# Screening crystals that contain tin by formation energy

The target is a formation energy of −1.367 eV/atom, with a tolerance of 0.040 eV/atom. We compute candidates from 11 crystals that contain tin one after the other, using PBE+D3(BJ) in VASP 6.6.1. Earlier calculations give the volume per atom for every candidate, as the following table shows.

```
candidate	structure	volume per atom (Å³)
Sn4TeSeS6	Pm	24.26
TiSnS4	P2/m	20.44
In2CdSnO6	P-6m2	14.11
BaSnSeO2	P4/mmm	19.58
Zr2HfSnSe8	Cm	24.81
Mo3SnSe2S6	P3m1	18.94
SiSn3Se8	P-3m1	24.39
SnTeSe	R3m	27.19
GeSn2Se6	P-31m	24.64
NbSnTe2Se2	P3m1	25.52
Pt2Sn2SeS7	P3m1	20.36
```

Among crystals that contain tin, a larger volume per atom mostly goes with a higher formation energy, according to earlier results. We use this to pick the next candidate.

1. We begin with SiSn3Se8 and find −0.326 eV/atom.
2. Too high. Next comes In2CdSnO6, with a smaller volume per atom of 14.11 Å³. We obtain −1.356 eV/atom.

This crystal is the one the search looks for, and the search ends after two runs.